Log: screening films with (010) faces by ionisation energy

Target: an ionisation energy of 7.12 eV, within 0.10 eV, among 11 films with (010) faces. Calculations are PBE in Quantum ESPRESSO 7.5, one candidate per run.

Listing the band gap of each candidate, taken from calculations done before:

| candidate | crystal structure | film | band gap (eV) |
|---|---|---|---|
| ZnGeN2(010) | Pna2_1 | 16.2 Å | 1.5 |
| GaIn2AsP2(010) | Imm2 | 6.2 Å | 0.4 |
| YTaO4(010) | C2/c | 5.5 Å | 4.1 |
| AlH3(010) | Pnnm | 3.7 Å | 3.3 |
| LaYO3(010) | P2_1/m | 3.8 Å | 3.1 |
| Al2GaP3(010) | Imm2 | 11.7 Å | 1.3 |
| Sc2Se3(010) | Pnma | 7.6 Å | 1.6 |
| CaCl2(010) | Pnnm | 16.2 Å | 5.3 |
| Na2ZnGeO4(010) | C2/m | 4.5 Å | 0.9 |
| CaMgC4(010) | Cm | 3.7 Å | 3.2 |
| Si7Ge(010) | Cmm2 | 19.0 Å, H-capped | 0.5 |

Among films with (010) faces, a larger band gap has mostly gone with a higher ionisation energy in earlier results, so I let that guide the choice.

For CaMgC4(010), the first candidate, the result is 6.72 eV. Below target. Next candidate: AlH3(010), band gap 3.3 eV, which is larger. It gives 6.21 eV. Against the rule of thumb, AlH3(010) took the result further from the target, which shows the band gap is not all that matters. To bring the value up I chose YTaO4(010), whose band gap of 4.1 eV is larger. Its result is 7.07 eV. This is within tolerance, so the search ends here after three runs.